At what biaxial strain in the (001) plane does the maximum zone-centre phonon frequency without LO shift of SiO2 (rutile) reach 892.69 cm⁻¹, within 5.00 cm⁻¹? Calculations with PBE in VASP 6.6.1 answer this. Runs are available only at -1.5, 0, +1.5 and +3 %.

The search starts at 0 %. The result there is 905.27 cm⁻¹. The value lies above the target. A second point is needed. At +1.5 %, the result is 878.57 cm⁻¹. The search ends without a match. The target of 892.69 cm⁻¹ falls between the results for the neighbouring settings 0 % and +1.5 %. Neither result is within the tolerance. The best is 0 %, with 905.27 cm⁻¹. A straight line between them would reach the target at about +0.7 %.